## Determination of the strain along [010] under uniaxial stress at which HfNb2CN2 (Imm2) attains a specified transverse strain

For HfNb2CN2 (Imm2), the strain along [010] under uniaxial stress is to be found at which the transverse strain equals 0.440 % within 0.040 %. Runs are made with PET-MAD-S 1.6 in UPET. No settings other than -2.4, -1.2, +1.2 and +2.4 % are available for runs.

The search is begun at −1.2 %, where 0.224 % is found. So far the value is too low. It is known that a crystal that is stretched in one direction usually shrinks across it, and the search is therefore moved to −2.4 %, where 0.456 % results. With this result inside the tolerance, the search is complete after two runs. Interpolating between the runs, a value of exactly 0.440 % is expected at about −2.32 %.